The question here is which pressure gives SrS (rock salt) a band gap of 2.83 eV, within 0.01 eV. I calculated it with r2SCAN in VASP 6.6.1. I have 0, 2, 4, 6 and 8 GPa to choose from when setting up runs, and nothing in between.

First run: 0 GPa, result 2.91 eV.
Since the starting setting was already an extreme one and the result was too high, I could only move in one direction. The next run, with 4 GPa, gives 2.76 eV.
Drawing a straight line through the last two results puts the target near 2.1 GPa. So next is 2 GPa, giving 2.83 eV.
That is within the tolerance, so the search ends here.

All runs mentioned so far, in the order I made them:

| pressure (GPa) | band gap (eV) |
|---|---|
| 0 | 2.91 |
| 4 | 2.76 |
| 2 | 2.83 |